**Setting the strain along [100] under uniaxial stress to match a wanted volume per atom for TaW2Mo3 (Pm)**

At what strain along [100] under uniaxial stress does TaW2Mo3 (Pm) reach a volume per atom of 15.85 Å³, to within 0.01 Å³? To find out, we run PBEsol calculations in VASP 6.6.1 at several settings. Only the following settings are available for runs: -1.5, -0.75, 0, +0.75 and +1.5 %.

At +1.5 %, the first calculation comes out at 15.89 Å³. Running 0 % next gives 15.81 Å³. This setting was chosen because the value was too high and stretching a crystal usually gives it more volume.

Going by a straight line through the two latest results, the target should be at roughly +0.75 %. So we take +0.75 %, the nearest available, and obtain 15.85 Å³. This is within the tolerance of the target, so the search stops here.